The density of CoNiSi4 (R-3m) was calculated with SIESTA 5.4.2 at the PW91 level for several values of the strain along [0001] under uniaxial stress, until a value of 4.762 g/cm³ was reached within 0.007 g/cm³. The search is limited to the values -1.5, 0, +1.5 and +3 %, at which calculations can be performed.

The first calculation, performed at +1.5 %, yielded 4.784 g/cm³. The value obtained so far was too high. Since stretching a crystal usually lowers its density, the search moved to +3 %, which gave 4.747 g/cm³. The target of 4.762 g/cm³ falls between the results obtained with +1.5 % and +3 %, which are neighbouring settings, yet neither result lies within the tolerance. The nearer value, 4.747 g/cm³, corresponds to +3 %. An estimate of approximately +2.4 % is obtained by linear interpolation.